The mean nearest-neighbour distance of InP (zinc blende) depends on the share of In replaced by Ga. Which share of In replaced by Ga gives 2.390 Å, within 0.010 Å? PBE calculations in the unnamed plane-wave code are used to find out. Runs are available only at 0, 25, 50, 75 and 100 %.

At 0 %, the first run gives 2.580 Å. The first run sat at an extreme setting and came out too high. That leaves settings on one side only. 25 % is next. It gives 2.477 Å. A linear estimate from the last two runs puts the target at about 46 %. The next run is at 50 %, the nearest setting. Result: 2.449 Å.

That step was too small. The next run goes further, to 75 %. It gives 2.419 Å. A straight line through the two latest runs meets the target at about 99 %. At 100 %, the nearest setting, the run gives 2.384 Å. This meets the target of 2.390 Å. No further runs.